Question: at what biaxial strain in the (001) plane does the volume per atom of Cu3SbS4 (I-42m) reach 19.12 Å³, within 0.02 Å³? I answered this with PET-OMAD-S calculations in UPET. The setting can only take the values -1, 0, +1 and +2 %.

First run, at 0 %: 18.94 Å³. The last value is too low, and stretching a crystal usually gives it more volume. The next setting is therefore +1 %, with a result of 19.03 Å³. From a linear estimate the target lies at about +2.0 %, so next is +2 %, the closest available. It gives 19.13 Å³. That is close enough to 19.12 Å³ to be within the tolerance, so no further runs are needed.